This search looks for a crystal with a bulk modulus of 70.80 GPa, within 1.00 GPa, among 8 crystals of space group Cm that contain germanium. Each candidate in turn gets a PBEsol calculation in GPAW 26.7.0. For each candidate, earlier calculations supply the formation energy, shown in the table that follows.

\begin{tabular}{lr}
\hline
candidate & formation energy (eV/atom) \\
\hline
SiGeSnC3 & 0.3931 \\
Ge3Te2S & -0.1499 \\
Ge4TeSeS2 & -0.2140 \\
Si2Ge3Sn & 0.0690 \\
SiGe & 0.0296 \\
Ge5Te4S & -0.1311 \\
SiGe11 & 0.0110 \\
Cu4SiGeTe6 & -0.0612 \\
\hline
\end{tabular}

The choice follows a trend in earlier results for crystals of space group Cm that contain germanium: where the formation energy is higher, the bulk modulus is mostly higher as well.

First, we calculate Cu4SiGeTe6 and obtain 59.99 GPa.

This is too low, so the next candidate has a higher formation energy: SiGe11, at 0.0110 eV/atom. It gives 70.67 GPa.

With this result, the crystal matches the target, and the search finishes.